**Finding a target band gap within crystals that contain lutetium**

I look among 13 crystals that contain lutetium for one with a band gap of 2.97 eV within 0.20 eV, calculating each candidate in turn with WC in GPAW. I used structures that had been relaxed beforehand with r2SCAN. Below, the candidates are listed with their known mean atomic mass.

```
candidate   structure  mean atomic mass (u)
SrLuFe2O5      P4/mmm                 50.47
LuPt5          P6/mmm                191.73
LuY             P-3m1                131.94
LuYSi2O7           C2                 39.28
LuSc2AlO6       P-6m2                 38.79
LaLuMgO4         Aem2                 57.45
LuAu        CsCl type                185.97
LuNbSiGeO8      I-4m2                 41.38
LuZnCuAs2        P3m1                 90.75
LuGaO3         P6_3cm                 58.54
LuScTa2O8          P2                 59.15
LuYAl2O6        P-3m1                 41.38
LuVO4        I4_1/amd                 48.32
```

I chose candidates with this in mind: among crystals that contain lutetium, earlier results show that the band gap is mostly smaller where the mean atomic mass is higher. LuY comes first, and its band gap is 0.00 eV. The last result falls short, so I turn to LuNbSiGeO8, whose mean atomic mass of 41.38 u is lower. This gives 2.91 eV. So this crystal is the one I was looking for, found after two runs.